The aim is to find which of 17 crystals of three elements has a maximum zone-centre phonon frequency without LO shift of 511.62 cm⁻¹ within 20.00 cm⁻¹. Calculations with PET-OMAD-S in UPET treat the candidates one after the other. Earlier calculations give the following values of volume per atom for the candidates.

```
candidate                 volume per atom (Å³)
Ge2SnC2 (R3m)                             15.3
Ga6Sb5P (Cm)                              26.9
Sc7InN8 (C2/m)                            11.3
InTlN2 (Cm)                               16.4
TiNb2Si6 (C222)                           14.2
LiMgSn (P6_3/mmc)                         21.6
CuGe2As3 (Cc)                             21.8
LiGaS2 (Pmmm)                             21.3
HfCo2Si2 (I4/mmm)                         13.0
In4CuAg (I422)                            20.5
Li3ICl2 (I4/mmm)                          19.9
HfTaC2 (Cm)                               11.5
Ti4Al3Mo (Cm)                             15.8
NbMo3N4 (C2/m)                            10.0
Na2InCl3 (P-3m1)                          24.7
ZrTa5C6 (P2/m)                            11.2
KTaO3 (cubic perovskite)                  12.7
```

The choice of candidates follows a trend seen in earlier results for crystals of three elements. In these, a larger volume per atom usually comes with a lower maximum zone-centre phonon frequency without LO shift. For Li3ICl2, the first candidate, the calculation gives 354.06 cm⁻¹. The value falls short of the target. We therefore choose Ti4Al3Mo, whose volume per atom is smaller at 15.8 Å³, and obtain 338.61 cm⁻¹. Against expectation, the result for Ti4Al3Mo is further from the target, so the volume per atom gives only partial guidance. We keep searching. To bring the value up, we move to HfTaC2, which has a smaller volume per atom (11.5 Å³). Its result is 661.70 cm⁻¹. A straight line through the last two results puts the target at a volume per atom of about 13.5 Å³. Of the remaining candidates, HfCo2Si2 comes closest (13.0 Å³) and gives 527.28 cm⁻¹. With this result inside the tolerance, the search identifies this crystal and concludes after four runs.